Biaxial strain in the (001) plane as a means of setting the mean nearest-neighbour distance of Pb2SeS (P4/mmm)

At which biaxial strain in the (001) plane does the mean nearest-neighbour distance of Pb2SeS (P4/mmm) reach 3.00 Å, within 0.01 Å? This was determined by PET-OMAD-S calculations in UPET. Runs can be carried out at -2.25, -1.5, -0.75 and 0 % and at no other settings.

At −0.75 %, the initial calculation yields 2.98 Å. The result up to this point is too low. Given that stretching a crystal usually moves its atoms apart, the setting 0 % is taken next, and it gives 3.00 Å. This agrees with the target of 3.00 Å within the tolerance, and the search ends after two runs.